Which of 12 crystals that contain gallium has a minimum optical phonon frequency of 160.2 cm⁻¹, within 2.0 cm⁻¹? We calculate the minimum optical phonon frequency for one candidate at a time. Each run uses PET-OMat-S in UPET. We start from known values. The table shows the bulk modulus of each candidate, taken from earlier calculations.

| candidate | structure | bulk modulus (GPa) |
|---|---|---|
| GaIn6SbAs6 | R3m | 48 |
| Ga2In2Bi3As | Pmm2 | 35 |
| Al2Ga4Sb3P3 | Pm | 57 |
| YGaSb2 | C222_1 | 57 |
| La2Ga4FeNi | Amm2 | 74 |
| GaIn2B2P5 | R3m | 79 |
| Al2Ga4As3P3 | Cm | 69 |
| Al2Ga2InP5 | R3m | 74 |
| AlGa2Sb2P | Imm2 | 53 |
| SrZrGa2Pb2 | Amm2 | 40 |
| YGaN2 | P-4m2 | 120 |
| Ga6BSb4As3 | R3m | 53 |

Earlier data on crystals that contain gallium help here. In these, the minimum optical phonon frequency is mostly higher where the bulk modulus is higher. This tells us which candidate to try.

We start with GaIn6SbAs6. The result is 24.2 cm⁻¹. This is too low. So we pick a crystal with a higher bulk modulus: YGaN2, with 120 GPa. It gives 160.9 cm⁻¹. The tolerance is met. We have found the crystal we were looking for.